The task is to find which of 11 crystals of three elements has an effective electron mass of 0.327 mₑ, give or take 0.040 mₑ. Each candidate is calculated in turn with LDA (VWN), using FLEUR. The atomic positions and cell shapes come from an earlier relaxation with PBEsol, a different method from the one used for the values themselves. Previous calculations have established the minimum direct gap of every candidate. These values are collected in the following table.

| candidate | structure | minimum direct gap (eV) |
|---|---|---|
| ZrTeO4 | Cmmm | 1.69 |
| ZnPbSe2 | P3m1 | 1.25 |
| SrTiO3 | cubic perovskite | 2.13 |
| HfSi5N8 | F-43m | 3.35 |
| NaLiSe | P4/nmm | 2.35 |
| K4SeS | R-3m | 2.05 |
| CsLaS2 | R-3m | 2.42 |
| La4Y2O9 | C2/m | 3.86 |
| SiSn3O8 | C2/m | 1.33 |
| LaTaO4 | P-4m2 | 2.46 |
| NbCu3S4 | P-43m | 2.09 |

Among crystals of three elements, a larger minimum direct gap has mostly gone together with a larger effective electron mass in earlier results, and the search makes use of this.

First in line is CsLaS2, with a result of 0.555 mₑ. To bring the value down toward the target, we take K4SeS, with a smaller minimum direct gap of 2.05 eV. Its result is 0.320 mₑ. The target of 0.327 mₑ has now been reached closely enough, and this crystal ends the search after two runs.